We calculate the band gap of SrZrO3 (cubic perovskite) with PBE in GPAW 26.7.0 at several values of the biaxial strain in the (111) plane, and stop when it reaches 3.22 eV within 0.02 eV. At present the workflow accepts just the settings 0, +1, +2 and +3 %.

The first run, at 0 %, gives 3.33 eV. At the outermost setting the first run gives a value that is too high. The remaining candidates all lie on one side, and the next run, with +2 %, gives 3.07 eV. The last two runs define a straight line that meets the target at roughly +0.8 %. We take +1 %, the nearest available setting, and obtain 3.21 eV. This falls within the tolerance, which completes the search in three runs.

For reference, the table below gives each run described so far, in the order of execution.

```
strain (%)  band gap (eV)
0                    3.33
2                    3.07
1                    3.21
```